### Locating the pressure that gives Al2GaN3 (P4/nmm) a chosen minimum direct gap

This brief seeks the pressure that brings the minimum direct gap of Al2GaN3 (P4/nmm) to 2.694 eV within 0.030 eV, using PBEsol in VASP 6.6.1. Only the following settings can be calculated: 0, 5, 10 and 20 GPa.

First run: 2.392 eV at 0 GPa. Because the opening run sat at an extreme of the range and fell short, the search can move in one direction only. 5 GPa is next and yields 2.546 eV. From the last two runs, a linear estimate places the target at roughly 9.8 GPa. The run at 10 GPa, the nearest setting, yields 2.692 eV. The result is close enough to the target, and no further runs are needed.